Using PBE in CP2K, we calculate the minimum direct gap of 14 crystals of three elements one at a time until one comes to 1.259 eV, within 0.100 eV.

For each candidate, the volume per atom is available from previous calculations and is listed below.

\begin{tabular}{lrr}
\hline
candidate & structure & volume per atom (Å³) \\
\hline
Pb3Te2S & I4/mmm & 33.18 \\
ScBiO3 & cubic perovskite & 13.61 \\
NaInF4 & R-3m & 13.60 \\
ScAlBi2 & R3m & 36.36 \\
Cs4SnS4 & P-43m & 41.26 \\
Ta2Pb4O9 & P-3m1 & 16.19 \\
LuVO4 & I4\_1/amd & 13.13 \\
Al3SbAs2 & I-4m2 & 25.76 \\
Sr2SnS4 & Ama2 & 28.26 \\
Bi2Te2O & P4/nmm & 29.46 \\
RbClO4 & F-43m & 20.14 \\
Zn5PbS6 & P3m1 & 22.35 \\
ScAgO2 & R-3m & 14.19 \\
Rb3VSe4 & I-42m & 45.42 \\
\hline
\end{tabular}

Within crystals of three elements, earlier results show the volumes per atom and minimum direct gaps mostly moving in opposite directions, with a larger volume per atom usually meaning a smaller minimum direct gap. This is what guides our choice. Cs4SnS4 goes first, with a minimum direct gap of 1.998 eV. The value is too high. Rb3VSe4 has a larger volume per atom, namely 45.42 Å³, so it comes next, giving 1.306 eV. Its value matches the target of 1.259 eV within the tolerance, so this is the crystal the search was meant to find.